For TiCr2 (cubic Laves), runs with PBEsol in VASP 6.6.1 were used to locate the share of Ti replaced by V that gives a volume per atom of 12.440 Å³ ± 0.040 Å³. Calculations are available only at the following settings: 0, 37.5, 62.5, 75 and 100 %.

The run at 75 %, the first of the series, gives 12.330 Å³. The value is lower than required. A second run, at 37.5 %, is needed to see which way it changes, and it gives 12.634 Å³. On a straight line through the last two results, the target lies at approximately 61 %. At 62.5 %, the closest available setting, the value is 12.430 Å³. This value lies within the tolerance of the target, and the search stops after three runs.